At which thickness of a film with (010) faces does the work function of Ga (Cmce) reach 4.64 eV, within 0.01 eV? This is answered with PBEsol calculations in VASP 6.6.1. The available settings are 7.6, 11.5, 15.3 and 19.1 Å. Runs at other values are not possible.

Starting at 7.6 Å, the value comes out as 4.44 eV.

Next run: 15.3 Å, which gives 4.65 eV. It was chosen because the first run used a setting at one end of the range and gave too low a value, so all remaining candidates lie on one side.

That is close enough to the target 4.64 eV, and the search ends after two runs.